## The strain normal to the plane of KNbO3 (R3m) as a function of biaxial strain in the (11-20) plane

For KNbO3 (R3m), the task is to locate the biaxial strain in the (11-20) plane that gives a strain normal to the plane of -0.868 %, with a tolerance of 0.100 %. The runs are done with r2SCAN in the unnamed code. It is worth keeping in mind that the runs are limited to a fixed set of settings, namely -2, -1, +1 and +2 %.

A first calculation at -1 % yields 0.686 %. Our current result is too high. We know from physics that a crystal that is stretched in a plane usually gets thinner across it. This points to +2 % as the next setting, and the calculation gives -1.122 %. The runs at -1 % and +2 % fall on either side of the target, so we try +1 % between them. This yields -0.597 %. Since +1 % and +2 % are adjacent settings and the target of -0.868 % lies between their results, the search cannot be refined any further. Neither result is within the tolerance. We report +2 % as the closer one, with -1.122 %. Drawing a straight line between the two results, the target would be reached at about +1.5 %.